**Finding the strain along [110] under uniaxial stress that gives Cr4AlCuTe8 (F-43m) the wanted density**

Here's the question: at which strain along [110] under uniaxial stress does the density of Cr4AlCuTe8 (F-43m) reach 5.885 g/cm³, to within 0.004 g/cm³? We answer it with MACE-MPA-0 calculations in MACE. Before guessing, remember that the setting can only be -2.4, -1.2, 0, +1.2 and +2.4 %, because those are the runs we are able to do.

We start at 0 % and get 5.908 g/cm³. We are too high at this point. The physics helps here: stretching a crystal usually lowers its density. So we move to +1.2 %, and that gives 5.886 g/cm³. That is within the tolerance, so we stop.